Question: at what pressure is the minimum direct gap of MgCdS2 (P3m1) equal to 3.65 eV, within 0.01 eV? Method: mBJ calculations with VASP 6.6.1. All structures had first been relaxed with a separate method, LDA. The choice is limited to 0, 2, 4 and 8 GPa, the only settings at which runs can be made.

A first run at 0 GPa gives 3.52 eV. The first result, taken at an end of the range, was too low. That leaves settings on one side only, so we go on with 4 GPa, which yields 3.66 eV. This is within the tolerance, so the search stops here. An interpolation between the runs puts exactly 3.65 eV at about 3.71 GPa.